This section searches for the biaxial strain in the (001) plane that brings the mean nearest-neighbour distance of Mg2ZnCdO4 (Pm) to 2.0072 Å, within 0.0009 Å. All runs use AM05 in SIESTA. Only the settings -1.6, -0.8, 0, +0.8 and +1.6 % are open to us for calculations.

The search starts at +0.8 %, where the result is 2.0033 Å. The current value is too low, and stretching a crystal usually moves its atoms apart. The next setting is therefore +1.6 %. It returns 2.0077 Å. The search stops here, with two runs in total, because this value matches 2.0072 Å closely enough. By interpolation between the runs, the value of exactly 2.0072 Å corresponds to about +1.509 %.